**Adjusting biaxial strain in the (11-20) plane to obtain a given mean nearest-neighbour distance for CoCuSn2 (P-3m1)**

Calculations with PET-OMat-S, run in UPET, are used to locate the biaxial strain in the (11-20) plane at which the mean nearest-neighbour distance of CoCuSn2 (P-3m1) comes to 2.5697 Å, with a tolerance of 0.0020 Å. Calculations are available at -2.4, -1.6, -0.8 and 0 % and at no other settings.

We begin at -2.4 %, where the calculation yields 2.5434 Å. It is known that stretching a crystal usually moves its atoms apart. Given a value that is too low, the search turns to -0.8 %, where the result is 2.5705 Å. This lies within the tolerance of the target, and the search ends after two runs.